# Finding a crystal with a wanted volume per atom among crystals that contain lanthanum

This search goes through 15 crystals that contain lanthanum to find one with a volume per atom of 26.9 Å³, within 0.6 Å³. The volume per atom is calculated with r2SCAN in the unnamed plane-wave code, one candidate at a time.

The following table shows the mean atomic mass of each candidate, known in advance.

\begin{tabular}{lrr}
\hline
candidate & structure & mean atomic mass (u) \\
\hline
LaSi2 & I4/mmm & 65.0 \\
La2SiGe & Amm2 & 94.6 \\
LaNi2SiBi & I4mm & 98.7 \\
LaOF & R-3m & 58.0 \\
LaCo2Ge & R-3m & 82.4 \\
CaLaTa2O6 & Fm-3m & 63.7 \\
LaAgSb2 & P4/nmm & 122.6 \\
La3Lu3Ga2O10 & Fmm2 & 68.9 \\
NaLaSn2O6 & P4/mmm & 49.5 \\
LiLaTiO4 & P4/nmm & 36.8 \\
LaRh2Si2 & I4/mmm & 80.2 \\
LaZn2 & P6/mmm & 89.9 \\
LaHo3N4 & Pm-3m & 86.2 \\
LaLuS3 & Pnma & 82.0 \\
La4O & Pm-3m & 114.3 \\
\hline
\end{tabular}

Earlier results for crystals that contain lanthanum show that those with a higher mean atomic mass mostly have a larger volume per atom. We can use this to guide the choice.

First on the list is CaLaTa2O6, which gives a volume per atom of 13.0 Å³.

This is too low, so a crystal with a higher mean atomic mass is taken next: LaAgSb2, with 122.6 u. It gives 26.9 Å³.

Here we have found the crystal we wanted, after two runs.